For ScNbO4 (P-4m2), we look for the pressure at which the lattice parameter c equals 5.1334 Å to within 0.0050 Å. Each run uses SevenNet-0 in SevenNet. The setting can take the values 0, 2, 4 and 6 GPa, and runs at intermediate settings are not possible.

Starting from 6 GPa, the calculation returns 5.0759 Å. So far the result is too low. It is known that pressure usually shortens the lattice parameters. This points to 4 GPa as the next setting, which yields 5.1049 Å. A linear estimate from the last two runs puts the target near 2.0 GPa. We run at 2 GPa, the closest available setting, and obtain 5.1363 Å. With this, the target is met and the search is complete.

Every run described above appears in the following table, in order of execution.

```
pressure (GPa),c (Å)
6,5.0759
4,5.1049
2,5.1363
```